The aim is to find the strain along [010] under uniaxial stress at which FeCoNiPt (Pmmm) has a volume per atom of 12.558 Å³, to within 0.006 Å³. Calculations were performed with MACE-MPA-0 using MACE 0.3.16. Calculations are available only at the following settings: -1.5, -0.75, 0, +0.75 and +1.5 %.

The first run, at 0 %, gives 12.604 Å³. As stretching a crystal usually gives it more volume, and the value obtained so far was too high, the search continued with -1.5 %. The result was 12.554 Å³. As the result falls within the tolerance, the search is complete. Between the calculated points, the value of 12.558 Å³ itself corresponds to approximately -1.380 %.